At what pressure does the density of GeSnC14 (P-4m2) come to 4.93 g/cm³, within 0.01 g/cm³? To answer this, we carried out PBE calculations with the unnamed plane-wave code. Only the settings 0, 4, 8 and 16 GPa are accessible in these calculations.

We started at 0 GPa, which gives 4.86 g/cm³.

At this point the value is too low. It is known that pressure raises the density. Following this, we chose 4 GPa, which gives 4.93 g/cm³. The result falls within the tolerance, which completes the search after two runs.